## Search among crystals of space group I-4m2 for a target minimum direct gap

Which of 16 crystals of space group I-4m2 has a minimum direct gap of 2.0 eV, within 0.2 eV? To answer this, we calculated the minimum direct gap of the candidates one at a time, with PBE0 in VASP 6.6.1. All calculations start from structures that had previously been relaxed with PBEsol.

We started from the known mean atomic mass of all candidates, given in the table below.

| candidate | mean atomic mass (u) |
|---|---|
| Ga3SbAs2 | 80.13 |
| Si5Ge | 35.51 |
| YSc2InN4 | 43.71 |
| Si5Sn | 43.19 |
| Mg5Te3Se2 | 66.23 |
| Ga5SbAs2P2 | 68.22 |
| MgHg4Te5 | 146.47 |
| ZrHfSi2Se8 | 79.80 |
| Hg5Te3Se2 | 154.37 |
| HfSi2GeO8 | 36.27 |
| ZrHfO4 | 55.62 |
| Sc2GeTe4 | 96.13 |
| Ga3AsP2 | 57.67 |
| Al3Ga2In2Sb7 | 93.03 |
| GaIn2As3 | 87.35 |
| TaAlO4 | 45.32 |

The selection was guided by the trend seen earlier for crystals of space group I-4m2, in which a higher mean atomic mass mostly comes with a smaller minimum direct gap.

The first candidate was Al3Ga2In2Sb7, whose minimum direct gap came out as 1.6 eV. With the value below the target, we moved to GaIn2As3, whose mean atomic mass of 87.35 u is lower, and found 1.1 eV. The value for GaIn2As3 went the wrong way, contrary to the rule we had assumed, so other influences besides the mean atomic mass must play a part. We kept searching. With the value below the target, we moved to Ga5SbAs2P2, whose mean atomic mass of 68.22 u is lower, and found 2.0 eV. The search therefore stopped with this crystal as the one being looked for.